**Share of S replaced by Se required for a given Debye temperature of FeS2 (Pnnm)**

At which share of S replaced by Se does the Debye temperature of FeS2 (Pnnm) equal 690.7 K, within 20.0 K? PBEsol calculations in VASP are used to answer this. Runs are available at 0, 25, 50, 75 and 100 % and at no intermediate or further settings.

The run at 50 % is the first and gives 577.1 K. This is too low. Since one run does not show which direction to go, a second run is made at 100 %. It gives 486.2 K. Going the other way, to 0 %, gives 728.0 K, because the previous step moved away from the target. A linear estimate from the last two results gives about 15 %. The closest setting that can be used is 25 %, and it gives 639.5 K. Neither 0 % nor 25 % gives a result within the tolerance, although 690.7 K lies between the two, and no setting lies between them. Of the two, 0 % is closer, with 728.0 K. A linear estimate puts the target at about 11 %.

For reference, the runs described above are collected in the table below in the order in which they were made.

| share replaced (%) | elastic Debye temperature (K) |
|---|---|
| 50 | 577.1 |
| 100 | 486.2 |
| 0 | 728.0 |
| 25 | 639.5 |